## Which pressure gives Si5Ge2Sn2C (Imm2) the lattice parameter a we want?

Using PBEsol in the unnamed code, I look for the pressure at which the lattice parameter a of Si5Ge2Sn2C (Imm2) equals 3.828 Å, within 0.004 Å. You can choose among 0, 1.5, 3 and 6 GPa, since these are the settings at which runs can be done.

Starting at 0 GPa, I obtain 3.853 Å. With the value too high, I look at what we know: pressure usually shortens the lattice parameters. This points me to 3 GPa, and that run gives 3.807 Å.

According to a linear estimate from the last two runs, about 1.6 GPa should hit the target. The nearest available choice is 1.5 GPa. It yields 3.829 Å. That is within the tolerance, which ends the search.